This section asks which pressure gives CoCuSi4 (R-3m) a mean nearest-neighbour distance of 2.27 Å, within 0.01 Å. Each run is a PET-OMAD-S calculation in UPET. Runs are only possible at the following settings: 0, 2, 4 and 8 GPa.

Our first run is at 0 GPa and gives 2.31 Å. So far the value is too high. Since pressure usually brings the atoms closer together, the next run moves to the side that this points to, with 2 GPa, and gives 2.30 Å. A linear estimate through the two most recent results points to about 8.0 GPa. At 8 GPa, the nearest setting available, we get 2.27 Å. Since this lies within the tolerance, no further runs are needed.